### Exercise: choosing among crystals that contain tungsten by Debye temperature

Among 15 crystals that contain tungsten, we seek a Debye temperature of 507.95 K, within 10.00 K. Each trial is one PET-MAD-S 1.6 calculation in UPET 0.3.1. For each candidate, the mean atomic mass is given:

```
candidate	structure	mean atomic mass (u)
HfCu2WO6	R-3	59
WSe3	ReO3 type	105
WMoS3O	Amm2	65
WSiGe	Cmcm	95
HfWO4	P4/mmm	71
Na2TiWO6	P4/mmm	37
NbW2Mo2	Fmmm	130
WMoO6	P4/mmm	47
WMo2C3	R32	69
InWO3	cubic perovskite	69
ZrHf2W3N6	P3	90
TaW2N3	R32	98
VWC2	Pmm2	65
AlWBi	I4mm	140
HfWN	Cm	125
```

Guide: in earlier results for crystals that contain tungsten, the Debye temperature is mostly lower where the mean atomic mass is higher.

Calculating AlWBi first yields a Debye temperature of 316.64 K. Since the value is too low, TaW2N3 follows, its mean atomic mass being lower at 98 u. It yields 467.02 K. Linear estimate from the last two results: a mean atomic mass of about 87 u. The closest remaining candidate is ZrHf2W3N6, at 90 u. It gives 509.01 K. This crystal meets the tolerance and ends the search.